## Picking a crystal by its minimum direct gap from among crystals that contain sulfur

My aim was a crystal with a minimum direct gap of 0.413 eV, within 0.070 eV, chosen from 14 crystals that contain sulfur. I calculated each candidate's minimum direct gap in turn with LDA in CP2K. All structures were first relaxed with PBEsol, and the calculations start from those. Each candidate's mean atomic mass was available before the search:

| candidate | mean atomic mass (u) |
|---|---|
| Cd2SeSO8 (Amm2) | 38.65 |
| Zn2SeS (R3m) | 60.45 |
| Na5YSe2S2 (P2_1) | 42.59 |
| GaInTeS (Pmn2_1) | 86.05 |
| Zn5TeSeS3 (Imm2) | 62.97 |
| Ge5Te4S (Cm) | 90.56 |
| ZnS (R3m) | 48.72 |
| Mg2Zn3SeS4 (R3m) | 45.20 |
| Ag2S (Cmcm) | 82.60 |
| Mg6Te3Se2S (Pm) | 59.89 |
| Zn2CdS3 (P3m1) | 56.56 |
| Ag3AsS3 (R3c) | 70.67 |
| Zn5TeSe2S2 (R3m) | 67.66 |
| ZnS (zinc blende) | 48.72 |

For crystals that contain sulfur, earlier results show a clear tendency: a higher mean atomic mass mostly comes with a smaller minimum direct gap. I let this guide the choice.

I began with Na5YSe2S2 and got 2.487 eV.

Since the value is too high, I chose Ge5Te4S, with a mean atomic mass of 90.56 u, which is higher. The result is 0.461 eV.

The result for Ge5Te4S is 0.461 eV, close enough to 0.413 eV, after two runs in total.